ZnTe (wurtzite): finding the thickness of a film with (11-20) faces that gives the wanted mean nearest-neighbour distance

The task: find the thickness of a film with (11-20) faces at which ZnTe (wurtzite) has a mean nearest-neighbour distance of 2.6102 Å, within 0.0002 Å. We use PET-OMat-S+D3(BJ) in UPET for each run. The calculations can be done at 6.4, 8.6, 10.7 and 12.8 Å. No other settings are available.

The first run, at 8.6 Å, gives 2.6029 Å. We are below the target, but one run gives no direction. The second run, at 12.8 Å, gives 2.6103 Å. That is within the tolerance, so the search stops here.